Using PBE in the unnamed code, I calculated the density for one candidate at a time, to find which of 10 crystals that contain zirconium reaches 5.9 g/cm³ within 0.1 g/cm³.

The known values of mean atomic mass for the candidates are these:

| candidate | structure | mean atomic mass (u) |
|---|---|---|
| ZrHfO4 | Pmn2_1 | 56 |
| ZrSi4GeN8 | Pm | 28 |
| Zr2Ti2VN5 | Immm | 40 |
| Zr5CuSn3 | P6_3/mcm | 97 |
| ZrZnSeC | P3m1 | 62 |
| ZrVSnC | Pmm2 | 68 |
| ZrSi2SnC2 | Imm2 | 48 |
| Zr2HfSe6 | P-3m1 | 93 |
| Zr3HfO8 | Immm | 48 |
| Zr2TiSiO8 | Cmmm | 32 |

Earlier results for crystals that contain zirconium show that those with a higher mean atomic mass mostly have a higher density. I used this to guide the choice of candidates.

1. The first calculation, for ZrSi2SnC2, gave 5.1 g/cm³.
2. Since this falls short of the target, I turned to a crystal with a higher mean atomic mass, namely ZrZnSeC (62 u), and obtained 5.1 g/cm³.
3. This value is too low. A higher mean atomic mass was called for, so I chose ZrVSnC, at 68 u, which gave 6.0 g/cm³.

This is the crystal I was looking for, so the search ends here.